**Finding the pressure that gives ScNbAs2 (P-6m2) a desired lattice parameter a**

The question addressed here is at which pressure the lattice parameter a of ScNbAs2 (P-6m2) reaches 3.5749 Å, within 0.0050 Å, and it is answered by PBEsol calculations in VASP 6.6.1. Calculations are available only at 0, 2.5, 5, 7.5 and 10 GPa, so the answer can be given only in terms of these settings.

A first calculation at 0 GPa gives a value of 3.6507 Å. The value obtained so far is too high, and since pressure usually shortens the lattice parameters, the next run was placed at 5 GPa, which gave 3.5987 Å.

A linear estimate from the two latest runs gives about 7.3 GPa for the target, and the nearest available setting, 7.5 GPa, produces 3.5756 Å. No further calculation is required, as this result already lies within the tolerance.